For 13 crystals with the half-Heusler structure that contain antimony, the question is which one has a linear thermal expansion coefficient at 300 K of 18.70 ×10⁻⁶/K within 0.50 ×10⁻⁶/K. Runs use PET-OMAD-S with UPET, one crystal at a time.

Known bulk modulus of the candidates, from earlier calculations:

| candidate | bulk modulus (GPa) |
|---|---|
| TiCoSb | 150.9 |
| MgCuSb | 68.3 |
| MgPtSb | 95.2 |
| TaRuSb | 191.6 |
| LuPdSb | 90.3 |
| NbCoSb | 154.3 |
| NbFeSb | 153.2 |
| TiRhSb | 135.2 |
| ScPtSb | 110.2 |
| TiIrSb | 177.8 |
| MgAuSb | 70.5 |
| TiNiSb | 126.6 |
| YNiSb | 96.5 |

Earlier results for crystals with the half-Heusler structure that contain antimony show that those with a higher bulk modulus mostly have a smaller linear thermal expansion coefficient at 300 K. This trend guides the choice of candidates, and it applies only to crystals with the half-Heusler structure that contain antimony.

First candidate: YNiSb, giving 10.64 ×10⁻⁶/K. Below target, so a lower bulk modulus is needed. MgAuSb, at 70.5 GPa, gives 18.50 ×10⁻⁶/K. The search stops here, since this crystal meets the target. Total: two runs.